Target: a longitudinal speed of sound of 2.975 km/s, within 0.200 km/s, among 14 crystals of two elements. Each candidate is calculated in turn with PBE+D3(BJ) in VASP 6.6.1.

For all candidates, the mean atomic mass is known beforehand:

| candidate | structure | mean atomic mass (u) |
|---|---|---|
| AsI3 | P-31m | 114 |
| MgS | zinc blende | 28 |
| PtPb2 | I4/mmm | 203 |
| GaP | zinc blende | 50 |
| CaH2 | fluorite | 14 |
| TeSe5 | C2 | 87 |
| GaN | zinc blende | 42 |
| ZnO | zinc blende | 41 |
| InN | rock salt | 64 |
| BaCl2 | Pnma | 69 |
| InP | wurtzite | 73 |
| SnS2 | I-42d | 61 |
| CsBr | CsCl type | 106 |
| ZnO | rock salt | 41 |

Earlier results for crystals of two elements show that those with a higher mean atomic mass mostly have a lower longitudinal speed of sound, which guides the choice.

The first candidate is GaP, with a longitudinal speed of sound of 6.091 km/s. Since the value exceeds the target, AsI3 follows, with a higher mean atomic mass (114 u) and a result of 2.080 km/s. A straight line through the last two results puts the target at a mean atomic mass of about 100 u. Of those left, CsBr comes nearest (106 u) and gives 2.443 km/s. Since the value falls short of the target, TeSe5 follows, with a lower mean atomic mass (87 u) and a result of 3.123 km/s. This lies within tolerance, so this crystal is the one sought.